# Finding the thickness of a film with (111) faces that gives CaF2 (fluorite) a target band gap

For CaF2 (fluorite) we ask which thickness of a film with (111) faces gives a band gap of 6.711 eV within 0.007 eV. The answer comes from a series of PBEsol calculations carried out in VASP 6.6.1. Only 6.3, 9.4, 12.5 and 15.7 Å can be chosen as settings for a run.

We start at 9.4 Å and obtain 6.779 eV. Since the result is too high and one run gives no direction, we add a run at 12.5 Å. It gives 6.818 eV. The last step went the wrong way, so we turn to 6.3 Å, on the other side. This gives 6.706 eV. This is close enough to 6.711 eV, so the search is complete after three runs.

The following table summarises the runs discussed so far, from first to last.

| thickness (Å) | band gap (eV) |
|---|---|
| 9.4 | 6.779 |
| 12.5 | 6.818 |
| 6.3 | 6.706 |